### Minimum direct gap among crystals that contain lead

This section looks for a minimum direct gap of 1.76 eV, to within 0.10 eV, among 11 crystals that contain lead. The minimum direct gap of each candidate is computed separately with HSE06 in PySCF 2.15.1. Before these calculations, all structures had been relaxed with PBEsol. The mean atomic mass of each candidate is already known and is listed below.

```
candidate                  mean atomic mass (u)
Zn2Pb2Te3S (Pm)                           120.0
CdPbSeS (R3m)                             107.7
Cd3PbS4 (Amm2)                             84.1
HgPbSeS (P3m1)                            129.7
ZrGePb2N4 (Cm)                             79.3
ZnPbSe2 (P6_3mc)                          107.6
SiPbO4 (Cmmm)                              49.9
SnPbO3 (cubic perovskite)                  74.8
HgPb3SeS3 (Pm)                            124.7
PbF2 (fluorite)                            81.7
PbSe (rock salt)                          143.1
```

The choice is guided by earlier results for crystals that contain lead, in which a higher mean atomic mass mostly coincides with a smaller minimum direct gap. Starting with CdPbSeS, the result is 1.43 eV. Below the target, the search moves to a lower mean atomic mass and takes ZnPbSe2 (107.6 u). This gives 1.78 eV. This crystal meets the target of 1.76 eV within the tolerance, and the search stops.